Which of 11 crystals of three elements has a maximum zone-centre phonon frequency without LO shift of 792.26 cm⁻¹, within 30.00 cm⁻¹? Candidates are calculated one at a time with PBEsol in Quantum ESPRESSO 7.5. The table lists the mean nearest-neighbour distance for each candidate, taken from earlier calculations.

```
candidate,structure,mean nearest-neighbour distance (Å)
Li2TiO3,Immm,1.97
AlAuO2,P6_3/mmc,1.97
Cd2TeSe,P3m1,2.68
Al2BN3,I-4m2,1.76
SrAl2H2,P-3m1,1.91
TiAlNi2,Heusler,2.52
CsCu2I3,Cmcm,2.81
B2PN,I-42d,1.71
Mg2As2O7,C2/m,1.77
Al2AsP,P3m1,2.39
NaBeSb,P6_3/mmc,2.69
```

Among crystals of three elements, earlier results show that a larger mean nearest-neighbour distance mostly goes with a lower maximum zone-centre phonon frequency without LO shift. This guides the choice of candidates. Run 1: B2PN, giving 924.36 cm⁻¹. The result lies above the target, so the search moves to a larger mean nearest-neighbour distance. SrAl2H2, at 1.91 Å, gives 1343.55 cm⁻¹. The step to SrAl2H2 led away from the target, which shows that mean nearest-neighbour distance is only a rough guide. The search proceeds. Since the value is too high, the next candidate is TiAlNi2, whose mean nearest-neighbour distance is larger (2.52 Å). Result: 328.34 cm⁻¹. Next, with a smaller mean nearest-neighbour distance: AlAuO2 (1.97 Å), giving 778.02 cm⁻¹. The crystal therefore meets the target 792.26 cm⁻¹, which completes the search.